The mean nearest-neighbour distance of CrRh3 (Cu3Au type) as a function of biaxial strain in the (001) plane: locating a target value

At what biaxial strain in the (001) plane does the mean nearest-neighbour distance of CrRh3 (Cu3Au type) reach 2.5744 Å, to within 0.0030 Å? We answer this with LDA calculations in GPAW 26.7.0. Since calculations could be done at -2, -1, 0, +1 and +2 % only, the question must be answered among these values.

The search opens with a run at 0 %, which gives 2.6257 Å. −2 % is the next choice: the value is too high, and stretching a crystal usually moves its atoms apart. It yields 2.5732 Å. Since this is within the tolerance of the target value, the search is complete after two runs. For the record, interpolating between the runs gives about −1.95 % as the setting for exactly 2.5744 Å.